# The electron affinity across films with (110) faces: looking for a given value

The goal is to find which of 10 films with (110) faces has an electron affinity of 4.569 eV, within 0.100 eV. The electron affinity is calculated with HSEsol in VASP, one candidate at a time. Before these calculations, all structures were relaxed with PBE. Earlier calculations give the band gap for every candidate. We collect them in the following table.

| candidate | crystal structure | film | band gap (eV) |
|---|---|---|---|
| CdSe(110) | zinc blende | 4.4 Å | 2.7 |
| Hf2Sn3O10(110) | – | 7 Å, Hf at the surface | 3.1 |
| Li3Sb(110) | Fm-3m | 4.6 Å | 1.1 |
| Ge6P2N4O3(110) | – | 9 Å, P at the surface | 1.2 |
| MgO(110) | rock salt | 13.5 Å | 3.5 |
| CdPdO2(110) | Pmna | 7.0 Å | 1.7 |
| CsI(110) | – | 11 Å, Cs at the surface | 4.4 |
| Ge6As2N4O3(110) | – | 9 Å, As at the surface | 0.9 |
| LiGaTe2(110) | I-42d | 9.1 Å | 2.6 |
| KI(110) | CsCl type | 9.2 Å | 3.9 |

The choice of candidate follows earlier results. For films with (110) faces, the electron affinity mostly falls as the band gap rises.

First, CsI(110) is calculated. The result is 1.536 eV. The value lies below the target. A crystal with a smaller band gap is therefore next. This is CdPdO2(110), at 1.7 eV. The result is 4.598 eV. The result lies within the tolerance. This crystal is the answer, found after two runs.